Which of the crystals of space group P3m1 has the wanted mean nearest-neighbour distance

Which of 15 crystals of space group P3m1 has a mean nearest-neighbour distance of 3.4768 Å, within 0.0400 Å? Candidates are calculated one at a time with PET-OMat-S in UPET 0.3.1. Already available for every candidate is the mean atomic mass, listed here.

```
candidate   mean atomic mass (u)
AlGa2SbP2                   58.4
MgCd2Se2S                   73.2
MgZnTe2                     86.2
Cd5HgSe4S2                  95.2
Hg2Pb2SeS3                 123.8
CoNiCu                      60.4
Al3BN4                      18.5
BaZrS3                      64.9
CdGePN                      57.5
Al2GaPt2                   102.8
Ga6Sb3As2P                  80.4
SiC5                        14.7
Ba2SbI                     130.8
Si2Pb3C3                    89.2
Ge5Sn3                      89.9
```

Earlier results for crystals of space group P3m1 show that those with a higher mean atomic mass mostly have a larger mean nearest-neighbour distance. This guides the choice among the candidates.

Al2GaPt2 is calculated first and gives 2.5409 Å. The result lies below the target, so the search moves to a higher mean atomic mass. Ba2SbI, at 130.8 u, gives 3.4759 Å. Close enough to 3.4768 Å. This crystal is the one, found after two runs.